# Selecting from crystals of four elements by maximum zone-centre phonon frequency without LO shift

We look for a crystal among 11 crystals of four elements whose maximum zone-centre phonon frequency without LO shift is 1355.1 cm⁻¹, to within 40.0 cm⁻¹. Each candidate is calculated in turn with PBE+D3(BJ), using VASP.

Previous calculations have established the mean nearest-neighbour distance of each candidate. These values are collected here.

| candidate | structure | mean nearest-neighbour distance (Å) |
|---|---|---|
| CaPbPI | Pmm2 | 2.801 |
| WMoP2Cl2 | P-6m2 | 2.494 |
| LiInPCl | R3m | 2.473 |
| LuAgPF | R3m | 2.432 |
| WMoSe2S2 | R3m | 2.448 |
| LuScBr2O2 | P4mm | 2.431 |
| BiPTe2S | R3m | 2.813 |
| Al4Te2SeS | Pm | 2.460 |
| InAgH4O4 | P2/m | 1.240 |
| ZrHfSe2S2 | Pm | 2.579 |
| WMoTe2S2 | Cm | 2.514 |

In earlier results for crystals of four elements, crystals with a larger mean nearest-neighbour distance were mostly found to have a lower maximum zone-centre phonon frequency without LO shift. This is taken into account when selecting the next candidate.

1. The search begins with WMoP2Cl2. Its calculated maximum zone-centre phonon frequency without LO shift is 339.3 cm⁻¹.
2. Since the value is too low, the next candidate is LuScBr2O2, with a smaller mean nearest-neighbour distance of 2.431 Å. Its result is 581.7 cm⁻¹.
3. This is too low, so a crystal with a smaller mean nearest-neighbour distance is next: InAgH4O4, whose mean nearest-neighbour distance is 1.240 Å. It gives 3707.9 cm⁻¹.

The search was stopped after three runs. Its rule, together with the values obtained, points to a mean nearest-neighbour distance somewhere between 1.240 Å and 2.431 Å, and no untried candidate lies there. The closest result was the one for LuScBr2O2, which gave 581.7 cm⁻¹.